Which of 12 films with (001) faces has an ionisation energy of 8.728 eV, within 0.200 eV? To answer this, the ionisation energy is calculated candidate by candidate at the PBE0@PBE level using GPAW 26.7.0. Structural relaxation was carried out beforehand at the PBEsol level. The band gap of each candidate, known from earlier calculations, is listed below.

| candidate | crystal structure | film | band gap (eV) |
|---|---|---|---|
| CaF2(001) | Pnma | 7.0 Å | 9.6 |
| SiO2(001) | – | 9 Å, O at the surface | 6.3 |
| HfSO(001) | P2_13 | 8.4 Å | 4.0 |
| BaSeS3(001) | P2_1/m | 6.8 Å | 3.0 |
| Mg3Zn2O5(001) | Immm | 7.5 Å | 3.4 |
| ZrO2(001) | P2_1/c | 10.4 Å | 6.2 |
| Li3AgHN(001) | – | 10 Å, Ag at the surface | 2.8 |
| Ba2PbO4(001) | I4/mmm | 19.9 Å | 3.1 |
| AgCl(001) | rock salt | 10.9 Å | 3.3 |
| LiNbO3(001) | C2/c | 19.6 Å | 5.2 |
| GeSnO4(001) | P-42_1m | 6.1 Å | 3.8 |
| Mg2ZnO3(001) | I4/mmm | 19.0 Å | 4.8 |

Previous results for films with (001) faces reveal a positive correlation: those with a larger band gap mostly exhibit a higher ionisation energy. This informs the order of evaluation.

1. The first candidate, Li3AgHN(001), gives an ionisation energy of 5.939 eV.
2. As this falls short of the target, a crystal with a larger band gap is chosen next: SiO2(001), with 6.3 eV, which gives 9.867 eV.
3. Joining the two most recent results with a straight line indicates a band gap of roughly 5.3 eV. LiNbO3(001), at 5.2 eV, is the closest remaining choice and returns 7.835 eV.
4. The last two results, joined by a straight line, point to a band gap of about 5.7 eV. Among the candidates left, ZrO2(001) is nearest, with 6.2 eV, and gives 8.629 eV.

As this matches the target within the tolerance, the crystal sought has been found and the search terminates.